# Crystals that contain oxygen: crystal with a given bulk modulus

Target: a bulk modulus of 24.15 GPa within 5.00 GPa. Candidates: 11 crystals that contain oxygen. Calculations: MACE-MPA-0, MACE, one at a time.

Formation energy of the candidates, from earlier calculations:

| candidate | structure | formation energy (eV/atom) |
|---|---|---|
| Y2TaSbO8 | Cm | −2.91 |
| Zr2Hf3SnO2 | C2 | −1.41 |
| Li4TaNb3O12 | R3 | −2.70 |
| La3Ge2N3O4 | Immm | −1.90 |
| InCuGe2O6 | R3 | −1.52 |
| Ti4SN4O | Cm | −1.58 |
| AlGaCu2O4 | C2/m | −1.82 |
| MgCdSe2O8 | C2/m | −1.31 |
| Rb3K3Ag2O2 | Pmmm | −0.60 |
| Ba3CaSb2O | P4/mmm | −1.19 |
| Zr2HfSiO8 | Cmm2 | −3.27 |

Among crystals that contain oxygen, a higher formation energy has mostly gone with a lower bulk modulus in earlier results. The choice of candidate follows this trend. First candidate: Ti4SN4O, with a bulk modulus of 53.03 GPa. The result exceeds the target. Next: MgCdSe2O8, whose formation energy is higher (−1.31 eV/atom). Result: 53.25 GPa. Result for MgCdSe2O8: further from the target, against expectation from formation energy. The search continues nonetheless. Since the last result is too high, the next candidate has a higher formation energy: Ba3CaSb2O, at −1.19 eV/atom, giving 26.76 GPa. The target is 24.15 GPa, and this crystal meets it. Total: three runs.